For AlGa3Sb4 (Cm), the share of Ga replaced by In is sought at which the lattice parameter c equals 7.60 Å to within 0.02 Å. Each run uses PBE in the unnamed plane-wave code. Calculations are available only at 0, 33.3, 66.7 and 100 %.

The search begins at 100 %, with a result of 8.00 Å. With the extreme setting already giving too high a value, only settings in one direction are left to test. Next is 66.7 %, with a result of 7.88 Å. The target is not yet reached in this direction. At 0 %, further on, the value is 7.61 Å. This meets the target of 7.60 Å within the tolerance, and no further runs are needed.